This entry records a search for the biaxial strain in the (001) plane that brings the mean nearest-neighbour distance of WMoO6 (P4cc) to 1.834 Å, with a tolerance of 0.001 Å. Each run uses PET-OMat-S in UPET. The settings open to calculation are limited to -2.25, -1.5, -0.75 and 0 %.

At -0.75 %, the first calculation gives 1.838 Å. At this stage the result is too high. It is known that stretching a crystal usually moves its atoms apart, so the search moved to -1.5 %, which gave 1.834 Å. That is close enough to the target of 1.834 Å, and the search stops after two runs.